In this example, runs with rev-vdW-DF2 in CP2K 2026.2 are made at different settings of biaxial strain in the (001) plane until the minimum direct gap of Sc2ZnO4 (spinel) lies within 0.004 eV of 2.979 eV. The crystal structures were relaxed beforehand with PBEsol. The setting can take only the values -2, -1, 0, +1 and +2 %, and each run uses one of these.

We begin at 0 %, which yields 3.057 eV. With the value above the target and no trend yet known, the next run is at -2 %. It yields 3.067 eV. That step increased the distance to the target. A run on the opposite side, at +2 %, gives 2.980 eV. The result lies within the tolerance of the target value, and the search stops after three runs.